Calculations with PET-OMat-S, performed in UPET, are used to determine the strain along [0001] under uniaxial stress at which the mean nearest-neighbour distance of Ru4Ge3C (R3) equals 2.209 Å to within 0.001 Å. Within this study, a crystal can be evaluated at 0, +0.5, +1 and +1.5 % only.

Starting at 0 %, one obtains 2.206 Å.
The result up to this point is too low. Given that stretching a crystal usually moves its atoms apart, the setting +0.5 % is examined next. It gives 2.209 Å.
This is within the tolerance around the target, and no further runs are needed. The search required two runs in total.